At which share of Hg replaced by Cd does the Poisson's ratio of HgS (zinc blende) reach 0.256, within 0.006? This is answered by calculations with Stillinger-Weber in LAMMPS. We can perform runs at 0, 25, 50, 75 and 100 %, but at no other settings.

Starting at 0 %, the result is 0.342.

The value obtained at the extreme setting used first is too high. This leaves only the settings on one side to be examined, beginning with 50 %, for which the calculation gives 0.286.

A straight line through the last two runs reaches the target at about 77 %. The nearest available setting is 75 %, which gives 0.255.

The deviation from the target is now within the tolerance. The search therefore ends after three runs.